# Adjusting strain along [001] under uniaxial stress to reach a target density for HfNiSi (half-Heusler)

This section describes a search for the strain along [001] under uniaxial stress at which the calculated density of HfNiSi (half-Heusler) equals 9.07 g/cm³ within 0.01 g/cm³. All runs used PET-OMat-S as implemented in UPET 0.3.1. Runs are available at 0, +0.75, +1.5 and +2.25 % and at no other settings.

Starting at 0 %, we obtain 9.18 g/cm³.

The value obtained so far is too high. Since stretching a crystal usually lowers its density, the next run was made at +0.75 %, which gives 9.14 g/cm³.

A straight line through the last two runs reaches the target at about +2.06 %. The nearest available setting is +2.25 %, which gives 9.07 g/cm³.

As this falls within the tolerance, the search stops, having taken three runs in total.